The question is which biaxial strain in the (001) plane brings the volume per atom of GeO2 (Pbcn) to 9.23 Å³, within 0.02 Å³. Calculations with LAK in VASP 6.6.1 answer it. Runs are possible only at -1.5, -0.75, 0, +0.75 and +1.5 %.

First setting: 0 %. Result: 9.27 Å³. The value so far is too high. It is known that stretching a crystal usually gives it more volume. This points to −1.5 %. The run there gave 9.09 Å³. One result is above the target, the other below: at −1.5 % and 0 %. The next run, at −0.75 %, lies between them. It yields 9.18 Å³. The search finds no suitable setting. −0.75 % and 0 % are adjacent, and 9.23 Å³ lies between their results. Both miss the tolerance. The best of the two is 0 %, at 9.27 Å³. A linear estimate places the target at about −0.33 %.

The table lists every run described above, in the order made.

| strain (%) | volume per atom (Å³) |
|---|---|
| 0 | 9.27 |
| −1.5 | 9.09 |
| −0.75 | 9.18 |